The aim was to find which of 12 films with (010) faces had an ionisation energy of 5.633 eV, within 0.070 eV. The ionisation energy was calculated with TPSS in VASP, one candidate at a time. Before these calculations, all structures had been relaxed using r2SCAN.

Before the search, the band gap of each candidate was known from earlier calculations. The values were these.

```
candidate      crystal structure    film  band gap (eV)
Pb5Se2S3(010)               Immm  12.2 Å            1.3
GeSnO4(010)                 Cmmm  10.0 Å            1.2
In3SbAsP(010)               Imm2   4.4 Å            1.1
CaLiN(010)                  Pnma   7.3 Å            0.8
CdSb(010)                   Pbca   8.3 Å            0.7
Al2InSb3(010)               Imm2  13.3 Å            0.7
Li5AlO4(010)                Pmmn  12.8 Å            3.4
RbK2Cl3(010)                Immm   6.4 Å            5.2
Cd3SeS2(010)                Imm2   6.3 Å            1.7
Sn3Te2Se(010)               C2/m  13.1 Å            0.6
Cd2TeSe(010)              Pmn2_1   8.9 Å            1.5
MgZn2Se3(010)               Imm2  12.2 Å            2.2
```

Among films with (010) faces, a larger band gap had mostly gone with a higher ionisation energy in earlier results, and the candidates were chosen accordingly.

First, MgZn2Se3(010) was calculated, giving 6.087 eV. A result that high called for a smaller band gap. The next candidate, Cd3SeS2(010), with a band gap of 1.7 eV, gave 5.650 eV. With this result, the crystal that had been sought was found after two runs.